Which biaxial strain in the (001) plane gives PbSe (rock salt) the wanted minimum direct gap

The target is a minimum direct gap of 0.374 eV for PbSe (rock salt), within 0.008 eV, and the setting to find is the biaxial strain in the (001) plane. The runs used PBEsol in FLEUR. Structure relaxation was done earlier, with r2SCAN. The setup allows runs at -1, 0, +1 and +2 % and at no other settings.

I started at 0 %, which gives 0.280 eV. The value lies below the target. To learn which way to go, a second run was made at +1 %, giving 0.331 eV. From a straight line through the last two points, the target falls at about +1.8 %. At +2 %, the nearest setting, the result is 0.371 eV. The result is within the tolerance. The search is finished after three runs.